Among 9 crystals that contain arsenic, the aim is a volume per atom of 27.3 Å³ within 0.6 Å³. Candidates are calculated one after another with AM05 in SIESTA.

The mean atomic mass, already known, is listed for each candidate below.

```
candidate	structure	mean atomic mass (u)
BaZn2As2	I4/mmm	84
In4Sb2AsP	Pm	101
InBSbAs	Pmm2	81
B4SbAs3	Cm	49
Li6AsP	P-6m2	18
GaInAsN	R3m	68
CsRb4Ca2As3	I4/mmm	78
GaInAsN	P3m1	68
Al6GaAs6N	Cm	50
```

For crystals that contain arsenic, earlier results point to a trend: a higher mean atomic mass mostly comes with a larger volume per atom. The choice of candidates follows it. First comes GaInAsN (R3m), whose volume per atom comes out as 19.3 Å³. This is too low, so a crystal with a higher mean atomic mass comes next: In4Sb2AsP, whose mean atomic mass is 101 u. It gives 31.3 Å³. The last two results, joined by a straight line, point to a mean atomic mass of about 90 u. Taking BaZn2As2 (84 u), the closest remaining, gives 22.3 Å³. No untried candidate has a mean atomic mass between 84 u and 101 u, which is where the results and the search rule place the wanted crystal. The search therefore stops here. Of the crystals computed, In4Sb2AsP came closest, with 31.3 Å³.